Search over strain along [1-100] under uniaxial stress for a chosen volume per atom in ZnHg3Se2S2 (P3m1)

Question: at which strain along [1-100] under uniaxial stress does the volume per atom of ZnHg3Se2S2 (P3m1) reach 24.813 Å³, within 0.005 Å³? Answered by calculations with LDA in CP2K 2026.2. The calculations can be done at -0.5, 0, +0.5 and +1 % and at no other settings.

Initial setting 0 %. Result: 24.782 Å³.
With the value too low, +1 % is taken next, since stretching a crystal usually gives it more volume. Obtained: 24.848 Å³.
A linear estimate gives about +0.47 %. Run at +0.5 %, nearest possible: 24.815 Å³.
The target was 24.813 Å³, and this result is within tolerance. Done.